At which pressure does the Fermi velocity of AuHg2Bi (F-43m) reach 8.424 ×10⁵ m/s, within 0.020 ×10⁵ m/s? Calculations with r2SCAN+rVV10 in VASP 6.6.1 answer this. The geometries come from an earlier relaxation with r2SCAN. Runs are possible only at 0, 1.5, 3 and 6 GPa.

A first calculation at 0 GPa yields 8.153 ×10⁵ m/s. The first run used an end setting. Its result is too low. So the remaining candidates all lie on one side. The run at 1.5 GPa comes next. It yields 8.305 ×10⁵ m/s. A straight line through the last two runs reaches the target near 2.7 GPa. The nearest available setting is 3 GPa, which gives 8.432 ×10⁵ m/s. This meets the target of 8.424 ×10⁵ m/s. The search took three runs.